# Setting the mean nearest-neighbour distance of Ti2Sn3Se5S5 (Cm) by means of biaxial strain in the (001) plane

The target is a mean nearest-neighbour distance of 2.5626 Å for Ti2Sn3Se5S5 (Cm), with a tolerance of 0.0020 Å. The setting varied is the biaxial strain in the (001) plane. Each run uses rev-vdW-DF2 in VASP. Calculations are available only at 0, +1.5, +3 and +4.5 %.

A first calculation at 0 % yields 2.5414 Å. A result that is too low calls for a change of setting. The change is chosen because stretching a crystal usually moves its atoms apart. +1.5 % is taken next. It yields 2.5523 Å. A linear estimate gives about +2.9 %. The run is made at +3 %, as close as the settings allow. The result is 2.5633 Å. The result matches the target of 2.5626 Å within the tolerance. No further run is needed.